## Finding the biaxial strain in the (10-10) plane that gives Pd (hcp) a chosen density

Using rev-vdW-DF2 in CP2K 2026.2, we look for the biaxial strain in the (10-10) plane that brings the density of Pd (hcp) to 11.39 g/cm³, within 0.02 g/cm³. The set of allowed settings is limited to -2, -1, 0, +1 and +2 %.

We start at −2 %. This gives 11.78 g/cm³. We know that stretching a crystal usually lowers its density. With the current value too high, this points to 0 % as the next setting, which gives 11.61 g/cm³. A straight line through the last two runs reaches the target at about +2.6 %. The nearest available setting is +2 %, which gives 11.39 g/cm³. Since this is close enough to 11.39 g/cm³, the search is complete.